### Screening crystals of space group R-3m for a target minimum direct gap

We search 11 crystals of space group R-3m for a minimum direct gap of 0.5 eV, allowing 0.1 eV. The candidates are calculated one after another with PBE, using FLEUR. The mean atomic mass of every candidate is already known and is listed below.

| candidate | mean atomic mass (u) |
|---|---|
| Sc8AlInN10 | 32.1 |
| KLuS2 | 69.5 |
| Sc3Al2N5 | 25.9 |
| Mn2PCl | 44.1 |
| TlBiS2 | 119.4 |
| AlCuO2 | 30.6 |
| YSc2Ga2N5 | 38.8 |
| Sc3Ga2N5 | 34.4 |
| SrSnSe2 | 91.1 |
| Pb2SeS | 131.4 |
| Sc3In2N5 | 43.5 |

For crystals of space group R-3m, earlier results show that mean atomic mass and minimum direct gap mostly move in opposite directions: a higher mean atomic mass usually means a smaller minimum direct gap. The choice follows from this.

First, Sc3Ga2N5 is calculated. The result is 1.1 eV. To bring the value down, we pick a crystal whose mean atomic mass is higher: KLuS2, at 69.5 u. The result is 3.2 eV. This runs against the rule of thumb: KLuS2 takes us further from the target. Other factors besides the mean atomic mass play a part, so the search goes on. Since the value is too high, we choose Pb2SeS, whose mean atomic mass is higher, at 131.4 u. Its result is 0.5 eV. Its value matches the target of 0.5 eV within the tolerance, and the search stops after three runs.